Exercise: find the pressure for which the lattice parameter a of SiO2 (rutile) equals 4.172 Å to within 0.004 Å. We use PBEsol, as implemented in SIESTA. Only the settings 0, 4, 8 and 16 GPa are available for the calculations.

Step 1: run at 0 GPa. The value is 4.195 Å. Physics helps here: pressure usually shortens the lattice parameters. The current value is too high. So we move to 8 GPa. Its result is 4.152 Å. A straight line through the last two runs reaches the target at about 4.3 GPa. The nearest available setting is 4 GPa. It gives 4.173 Å. This lies within the tolerance, so we are done.

The table below lists all runs described above. They appear in the order in which they were made.

```
pressure (GPa)  a (Å)
0               4.195
8               4.152
4               4.173
```